The runs below seek the biaxial strain in the (0001) plane at which SiGe3O8 (R-3) has a minimum direct gap of 1.843 eV, within 0.040 eV. All of them were carried out with optB88-vdW in Quantum ESPRESSO 7.5. Structural relaxation was done in a separate, earlier step with PBEsol, and the values here were computed on the resulting structures. Because runs are possible only at -2.4, -1.2, 0, +1.2 and +2.4 %, any setting outside this list lies beyond what the data set can address.

Starting at 0 %, the value obtained is 1.669 eV. This is too low, and a single run does not show which way to move, so a second run is made at −1.2 %, which gives 1.820 eV. This is within the tolerance of the target, so the search ended here after two runs.